CsRbSnI6 (F-43m): dependence of the formation energy on share of I replaced by Br

Target: a formation energy of −1.0428 eV/atom (tolerance 0.0200 eV/atom) for CsRbSnI6 (F-43m), adjusted through the share of I replaced by Br. Method: PET-OMAD-S, UPET. Within this data set, the setting takes the values 0, 33.3, 66.7, 83.3 and 100 % only.

A first run was made at 33.3 %. It gives −1.1487 eV/atom. The result lies below the target. A second run at 66.7 %, needed to establish the direction, gives −1.2557 eV/atom.

From a straight line through the previous two runs, the target is expected at about 0 %. The next run was therefore made at 0 % and gives −1.0488 eV/atom. With this result inside the tolerance, the search is complete. It required three runs.